Search over pressure for the minimum optical phonon frequency of Al2SbP (R3m)

The question was at which pressure the minimum optical phonon frequency of Al2SbP (R3m) reached 56 cm⁻¹, within 4 cm⁻¹. It was answered with SevenNet-l3i5+D3(BJ) calculations in SevenNet. Runs were available for 0, 2, 4 and 8 GPa, and only for these.

A first run was made at 0 GPa. It gave 79 cm⁻¹. The value from the first run was too high. That run had used an extreme setting, so all remaining settings lay on one side of it, and 4 GPa came next, giving 64 cm⁻¹. The straight line through the last two points crossed the target at about 6.1 GPa. At 8 GPa, the nearest setting, the result was 43 cm⁻¹. The closest result was 64 cm⁻¹, obtained with 4 GPa. No setting fell within the tolerance: the neighbouring settings 4 GPa and 8 GPa gave results on either side of 56 cm⁻¹, and a straight line between them reached it at about 5.5 GPa.